Candidates are 13 crystals of three elements. Want band gap at 2.29 eV, within 0.10 eV. WC in SIESTA 5.4.2, one at a time. Geometry came from an earlier relaxation with r2SCAN, not with the method used here. Known mean atomic mass for each candidate:

| candidate | mean atomic mass (u) |
|---|---|
| MgZnO2 (I4_1/amd) | 30.4 |
| HfNb2N3 (I4/mmm) | 67.7 |
| ZrTiSi4 (P-1) | 41.9 |
| ScInN2 (P3m1) | 46.9 |
| Ru2SiGe (P3m1) | 75.7 |
| TaNbC2 (R-3m) | 74.5 |
| ScGaN2 (C2/m) | 35.7 |
| Al5InN6 (P2/m) | 27.8 |
| Ni8SiGe3 (Pmm2) | 59.6 |
| Al2GaSb3 (P3m1) | 81.5 |
| Cd5Te3Se2 (Cm) | 110.3 |
| HfTi3O8 (C222) | 37.5 |
| Al5BN6 (R3) | 19.1 |

Among crystals of three elements, earlier results link a higher mean atomic mass to a smaller band gap in most cases. The choice follows this. First candidate: Ni8SiGe3. Band gap: 0.00 eV. Too low a result points to a lower mean atomic mass, and Al5BN6, at 19.1 u, is calculated next, yielding 4.55 eV. From the last two results, a straight line points to a mean atomic mass of about 39.2 u. Ran HfTi3O8 (37.5 u): 2.22 eV. This is the one. We stop here.